We want to know the biaxial strain in the (010) plane at which Fe2CoNiB4 (Pm) has a density of 7.11 g/cm³, to within 0.01 g/cm³. The runs below were done with MACE-MPA-0 in MACE. Results can be looked up for the settings 0, +1, +2 and +3 %, but not for any intermediate setting.

Starting at 0 %, we obtain 7.23 g/cm³. Given that the value is too high and that stretching a crystal usually lowers its density, the appropriate next setting is +2 %. It yields 7.10 g/cm³. This meets the target within the tolerance. In total the search took two runs.